A density of 2.72 g/cm³, within 0.20 g/cm³, is sought among 10 crystals with the antifluorite structure. Candidates are calculated one after another with SevenNet-0 in SevenNet 0.13.0.

The mean atomic mass of each candidate is already known. It is listed below.

| candidate | mean atomic mass (u) |
|---|---|
| K2Se | 52.4 |
| V2Ni | 53.5 |
| Fe2Ni | 56.8 |
| Rb2O | 62.3 |
| Li2S | 15.3 |
| Cu2O | 47.7 |
| Pd2Si | 80.3 |
| V2Co | 53.6 |
| Rb2Te | 99.5 |
| In2Au | 142.2 |

For crystals with the antifluorite structure, earlier results link a higher mean atomic mass with a higher density in most cases. The choice of the next candidate followed this rule. The search starts with Li2S. The result is 1.63 g/cm³. The result is below the target. So the next candidate has a higher mean atomic mass: K2Se, at 52.4 u. It gives 2.24 g/cm³. A straight line through the last two results puts the target at a mean atomic mass of about 81.6 u. Of the remaining candidates, Pd2Si comes nearest, with 80.3 u. It gives 8.45 g/cm³. A linear estimate from the last two results gives a mean atomic mass of about 54.6 u. The closest remaining crystal is V2Co, at 53.6 u. Its result is 6.27 g/cm³. This exceeds the target. V2Ni is chosen next, since its mean atomic mass of 53.5 u is lower. The result is 6.22 g/cm³. Of the values computed in five runs, the one for K2Se (2.24 g/cm³) came closest. By those results and the search rule, the wanted crystal should have a mean atomic mass between 52.4 u and 53.5 u. No untried candidate falls there, so the search ends without a result.